For Ba2SrHf4PbO12 (I4/mmm), which strain along [100] under uniaxial stress brings the mean nearest-neighbour distance to 2.2187 Å, within 0.0007 Å? Each trial is an r2SCAN calculation in VASP 6.6.1. The available settings are -2.4, -1.6, -0.8 and 0 %. There are no runs at any other setting.

First run, at 0 %: 2.2331 Å. The value so far is too high. Since stretching a crystal usually moves its atoms apart, the next setting to try is -1.6 %, on the side that this points to. It gives 2.2240 Å.

A linear estimate from the last two runs gives about -2.53 %. The closest available setting is -2.4 %, and it gives 2.2184 Å. That meets the target of 2.2187 Å within the tolerance, which ends the search.